For Ag2As2Te3S3 (Cm), we vary the share of Te replaced by Se until the lattice parameter a matches 10.17 Å within 0.04 Å. All runs use PET-OMat-S in UPET. The available settings are limited to 0, 33.3, 66.7 and 100 %.

A first run at 0 % gives a value of 10.97 Å. Since the first run starts from the edge of the range and gives too high a value, the search can only move one way. The run with 33.3 % follows and gives 10.60 Å.

A linear estimate from the last two runs places the target near 72 %. We run the closest available setting, 66.7 %, and obtain 10.41 Å. The last step went the right way but not far enough, so we continue to 100 %. This gives 10.19 Å. The search therefore ends after four runs, since the result falls within the tolerance.